The search covers 12 crystals that contain antimony, looking for an effective hole mass of 1.81 mₑ within 0.07 mₑ. I calculated the effective hole mass for one candidate at a time, with PBE in GPAW. Here is the band gap of each candidate, taken from earlier calculations:

```
candidate       structure  band gap (eV)
Al3Ga2Sb2As3           Cm            0.3
Al2GaSbAs2          I-4m2            0.8
InCd2SbS4Br2           Cm            1.3
Al4SbAs2P            P3m1            0.5
Al2InSbAs2          I-4m2            0.5
Al4Sb2AsP            Fmm2            0.9
Al2InSb3            I-4m2            0.6
NaSbN2               R-3m            1.5
Rb3Au3Sb2            R-3m            1.2
Al2SbAs            Pca2_1            1.2
Na3Ta2AgSb2O12         R3            2.1
AlSb             wurtzite            1.0
```

A helpful pattern from earlier work on crystals that contain antimony is that those with a larger band gap mostly have a larger effective hole mass. We can use that to decide which candidate to try.

1. The search begins with Al2SbAs. Its effective hole mass is 0.23 mₑ.
2. The result is below the target. I therefore moved to a crystal with a larger band gap, namely NaSbN2 (1.5 eV), which gives 1.79 mₑ.

That is close enough to 1.81 mₑ, so the search stops with this crystal.